The aim is to find, among 15 crystals of two elements, one with an effective hole mass of 0.425 mₑ, within 0.070 mₑ. Candidates are calculated one at a time with LDA in CP2K. Before these calculations, all structures were relaxed with PBEsol.

From earlier calculations, the band gap is known for every candidate:

```
candidate,structure,band gap (eV)
SiO2,P4_32_12,6.82
SnF2,P4_12_12,3.13
Si3N4,P31c,4.60
Si9Ge,Cm,0.54
Ga2O3,R-3c,2.57
ZrO2,Pca2_1,3.76
AlN,wurtzite,4.29
Ge3N4,P31c,2.37
ZrS2,P2_1/c,0.44
MnS,R-3m,0.54
SiGe,Cm,0.47
Si5Ge7,Cm,0.53
Si4Ge,R3m,0.51
BN,zinc blende,4.44
Si11Ge,P3m1,0.35
```

Guiding the choice here is a trend from earlier results for crystals of two elements, in which a larger band gap mostly comes with a larger effective hole mass.

1. For the first candidate, SiO2, the result is 1.747 mₑ.
2. Too high. Next comes Ga2O3, whose band gap is smaller at 2.57 eV, and it gives 1.358 mₑ.
3. ZrS2 follows, as its band gap of 0.44 eV is smaller and the last result was too high. The result is 0.425 mₑ.

Here the result falls within the tolerance, identifying this crystal as the one looked for.